The task is to find the pressure at which Hf4Nb (P-3m1) has a volume per atom of 20.069 Å³, within 0.020 Å³, using LDA in GPAW. The choice is limited to 0, 0.5, 1, 1.5 and 2 GPa, since runs are possible only there.

The search starts at 0 GPa, which gives 20.290 Å³. The value so far is too high. Since pressure lowers the volume per atom, the next setting is 1 GPa, which gives 20.133 Å³. Through the last two results, a straight line meets the target at about 1.41 GPa, so the next run is at 1.5 GPa. It gives 20.056 Å³. This is within the tolerance, so the search ends after three runs.

For reference, the runs are listed below in the order they were made.

| pressure (GPa) | volume per atom (Å³) |
|---|---|
| 0 | 20.290 |
| 1 | 20.133 |
| 1.5 | 20.056 |